Which of the crystals of space group I-42m meets a minimum direct gap target

Aim: among 10 crystals of space group I-42m, find one with a minimum direct gap of 3.1 eV, within 0.1 eV. Candidates are calculated one by one with r2SCAN in VASP.

Known formation energy per candidate, taken from previous calculations:

| candidate | formation energy (eV/atom) |
|---|---|
| CaLi2SiO4 | -2.95 |
| BaHfAl2O6 | -3.23 |
| LuYAl2O6 | -3.62 |
| LaGa2BiO6 | -2.31 |
| NaLaGe2O6 | -2.37 |
| Cu2HgBr4 | -0.54 |
| ScGaAg2S4 | -0.94 |
| Ga2CdSiAs4 | -0.32 |
| AlGaAg2S4 | -0.74 |
| Ag3PS4 | -0.26 |

The choice of candidate relies on earlier results for crystals of space group I-42m, in which a higher formation energy mostly came with a smaller minimum direct gap. Starting with Ag3PS4, the minimum direct gap comes out as 1.7 eV. Being below the target, this result points to a crystal with a lower formation energy. ScGaAg2S4, whose formation energy is -0.94 eV/atom, gives 1.7 eV. Since the value is below the target, LaGa2BiO6 follows, with its lower formation energy of -2.31 eV/atom. It gives 3.1 eV. This crystal meets the target within tolerance, found after three runs. End of search.